This section finds the strain along [010] under uniaxial stress that gives TiSi2O6 (C2) a volume per atom of 15.52 Å³, within 0.02 Å³. All runs used MACE-MPA-0 as implemented in MACE 0.3.16. Only 0, +1.2, +2.4 and +3.6 % are available as settings for the runs.

The first run, at 0 %, gives 15.22 Å³.

It is known that stretching a crystal usually gives it more volume. The result so far was too low, so the next setting was +1.2 %. This gave 15.37 Å³.

From a straight line through the last two results, the target lies at about +2.4 %. At +2.4 %, the closest setting, the value is 15.52 Å³.

The result is close enough to 15.52 Å³, so no further runs were needed.